**Which biaxial strain in the (0001) plane gives TiSi2C3 (P3m1) the minimum direct gap we want**

The target is a minimum direct gap of 1.112 eV for TiSi2C3 (P3m1), within 0.007 eV. I varied the biaxial strain in the (0001) plane and calculated each setting with PBEsol in ABINIT 10.8.3. The settings available to me are -2.25, -1.5, -0.75 and 0 %, and nothing in between.

Starting at 0 %, I got 1.172 eV.

My first run sat at the very end of the available settings. Its value came out too high. So the search can only move in one direction. I ran −0.75 % next. The result is 1.117 eV.

This one is within the tolerance. The search is finished.